The question is which of 14 films that contain arsenic has an electron affinity of 4.6 eV, within 0.1 eV. The electron affinity is calculated for one candidate at a time with SCAN in VASP 6.6.1. The crystal structures had been relaxed with PBEsol beforehand. The table below lists the band gap of each candidate, as obtained in earlier calculations.

| candidate | crystal structure | film | band gap (eV) |
|---|---|---|---|
| Mg2AsI(11-20) | P3m1 | 6.2 Å | 1.193 |
| Al2Ga3Sb4As(010) | Cm | 4.3 Å | 1.351 |
| AlAs(10-10) | wurtzite | 10.4 Å | 1.830 |
| MgGeAs2(010) | Pna2_1 | 12.6 Å | 1.251 |
| In5Sb2As3(110) | – | 11 Å, Sb at the surface | 0.549 |
| AlGa2In2As5(010) | Cm | 8.2 Å | 1.349 |
| LiBeAs(100) | P4/nmm | 14.9 Å | 1.549 |
| Al2SbAs(11-20) | R3m | 6.3 Å | 0.155 |
| In3As2P(100) | Imm2 | 8.5 Å | 1.246 |
| AlGa3AsP3(11-20) | R3m | 9.7 Å | 1.097 |
| Mg2AsCl(11-20) | R3m | 8.7 Å | 1.264 |
| Ga3AsP2(100) | I-4m2 | 3.9 Å | 1.937 |
| Al4AsP3(010) | Cm | 9.8 Å | 1.212 |
| GaIn4AsP4(010) | Cm | 6.2 Å | 0.757 |

For films that contain arsenic, the electron affinity is mostly smaller where the band gap is larger, according to earlier results. This relation informs the selection.

The search starts with Ga3AsP2(100), for which the calculation gives 3.5 eV. This is below the target, so a crystal with a smaller band gap is taken next. The choice is AlGa3AsP3(11-20), whose band gap is 1.097 eV, and it gives 4.4 eV. A straight line through the last two results puts the target at a band gap of about 0.910 eV. Of the remaining candidates, GaIn4AsP4(010) comes closest (0.757 eV), and it gives 4.6 eV. This lies within the tolerance, and the crystal is accordingly the one being looked for.